**Mean nearest-neighbour distance of crystals of space group P2/m: locating a target value**

Task: find, among 12 crystals of space group P2/m, a crystal whose mean nearest-neighbour distance is 2.577 Å (tolerance 0.030 Å). Method: r2SCAN, program: VASP, one candidate per run. The following table lists the mean atomic mass of the candidates, which is known beforehand.

| candidate | mean atomic mass (u) |
|---|---|
| Al3SbAs2 | 58.8 |
| Zr3HfSn4S16 | 60.0 |
| MnGaSe2I | 81.9 |
| Ti3NbO8 | 30.4 |
| InAlN2 | 42.5 |
| LiMgGa2 | 42.7 |
| TiRe7 | 168.9 |
| HfPdTe2S2 | 100.7 |
| Sc2AlIn3N6 | 45.4 |
| Ga5InN6 | 45.6 |
| WMo3 | 117.9 |
| Si3SnO8 | 27.6 |

For crystals of space group P2/m, earlier results indicate that the mean nearest-neighbour distance is mostly larger where the mean atomic mass is higher. The choice of candidates follows this trend.

For WMo3, the first candidate, the calculated mean nearest-neighbour distance is 2.731 Å. Since the value exceeds the target, we move to a lower mean atomic mass and take HfPdTe2S2, whose mean atomic mass is 100.7 u. The result is 2.590 Å. This crystal meets the target 2.577 Å within the tolerance, so it is the one sought. The search ends after two runs.